# Adjustment of the thickness of a film with (311) faces for a chosen surface energy of InPt3 (Cu3Au type)

I searched for the thickness of a film with (311) faces at which the calculated surface energy of InPt3 (Cu3Au type) equals 1.887 J/m² within 0.001 J/m². All runs used PBEsol in the unnamed code. Only a fixed set of settings could be run, namely 3.6, 4.8, 6 and 7.2 Å.

The first run, at 3.6 Å, gave 1.738 J/m². At the extreme setting used first, the result came out too low. This left settings on one side only, and the following run, at 6 Å, gave 1.887 J/m². The result meets the target of 1.887 J/m² within the tolerance, which ended the search after two runs.